**Tuning the transverse strain of Ge3Sn (R3m) by strain along [11-20] under uniaxial stress**

Which strain along [11-20] under uniaxial stress gives Ge3Sn (R3m) a transverse strain of 1.0 % within 0.1 %? Calculations with GFN1-xTB in tblite 0.8.0 answer this. Runs are restricted to -3, -1.5, +1.5 and +3 %, with no intermediate settings possible.

A first calculation at -1.5 % returns 0.5 %. The search moves to -3 %, because the value is too low and a crystal that is stretched in one direction usually shrinks across it. The result there is 0.9 %. With the result this close to 1.0 %, within the tolerance, no further runs are needed. The search took two runs.